Out of 10 films with (11-20) faces that contain phosphorus, which one comes to an ionisation energy of 5.154 eV, within 0.060 eV? We check the candidates one after another with PBE in Quantum ESPRESSO.

From previous calculations, the candidates have these values of mean nearest-neighbour distance:

| candidate | crystal structure | film | mean nearest-neighbour distance (Å) |
|---|---|---|---|
| Ga5As3P2(11-20) | R3m | 6.0 Å | 2.4202 |
| AlIn2AsP2(11-20) | P3m1 | 10.4 Å | 2.4773 |
| AlGa2B2P5(11-20) | R3m | 7.2 Å | 2.1359 |
| BaCuP(11-20) | P6_3/mmc | 6.3 Å | 2.5854 |
| AlIn4As2P3(11-20) | R3m | 6.3 Å | 2.5197 |
| B2PN(11-20) | R3m | 8.7 Å | 1.6367 |
| Al2InP3(11-20) | P3m1 | 4.0 Å | 2.3434 |
| Ga2PN(11-20) | P3m1 | 7.1 Å | 2.0202 |
| GaIn2As2P(11-20) | P3m1 | 4.2 Å | 2.4812 |
| Ca2PI(11-20) | R-3m | 12.9 Å | 2.9087 |

Past results for films with (11-20) faces that contain phosphorus point the way, since a larger mean nearest-neighbour distance in these crystals has mostly come with a lower ionisation energy. We start with Ga2PN(11-20), which comes out at 5.357 eV. That is too high, so the next pick has a larger mean nearest-neighbour distance: AlGa2B2P5(11-20), at 2.1359 Å. It gives 5.348 eV. The result is above the target, so we turn to a crystal with a larger mean nearest-neighbour distance, namely Al2InP3(11-20) (2.3434 Å), which gives 5.854 eV. Al2InP3(11-20) breaks the rule of thumb. Its result lies further from the target, which shows that the mean nearest-neighbour distance alone does not decide the outcome. Since the value is too high, we choose BaCuP(11-20), with a larger mean nearest-neighbour distance of 2.5854 Å, and obtain 3.192 eV. The last two results, joined by a straight line, reach the target at a mean nearest-neighbour distance of about 2.4070 Å. Among the remaining crystals, Ga5As3P2(11-20) is nearest with 2.4202 Å, giving 5.169 eV. This crystal fits the target of 5.154 eV, and the search ends here.